The aim was to find, among 10 films with (11-20) faces that contain bismuth, a crystal whose work function is 4.0 eV to within 0.1 eV. Each candidate was calculated separately using PBE in VASP. Listed here is the mean nearest-neighbour distance of each candidate, as obtained in earlier calculations.

```
candidate          crystal structure                    film  mean nearest-neighbour distance (Å)
Bi(11-20)                       R-3m                   4.6 Å                                 3.07
TlBiS2(11-20)                   R-3m                   6.2 Å                                 2.88
AgBiAsI(11-20)                  P3m1                   6.4 Å                                 2.75
InBBiAs(11-20)                   R3m                   6.2 Å                                 2.28
NiPdBiSb(11-20)                 P3m1                   4.1 Å                                 2.55
InAu2BiSb2(11-20)                R3m                   7.0 Å                                 2.77
PbBi2Sb(11-20)                     –  9 Å, Pb at the surface                                 3.05
CuAuSnBi(11-20)                 P3m1                   8.9 Å                                 2.70
AlGaBiSb(11-20)                  R3m                   6.7 Å                                 2.72
TlBi2(11-20)                  P6/mmm                  11.5 Å                                 3.23
```

The choice of the next candidate is guided by earlier results for films with (11-20) faces that contain bismuth, in which a larger mean nearest-neighbour distance mostly coincided with a smaller work function. For the first candidate, TlBiS2(11-20), the work function comes out as 4.3 eV. That is too high, so the next candidate should have a larger mean nearest-neighbour distance: Bi(11-20), at 3.07 Å. It gave 4.0 eV. At 4.0 eV, Bi(11-20) satisfies the target of 4.0 eV, after two runs in total.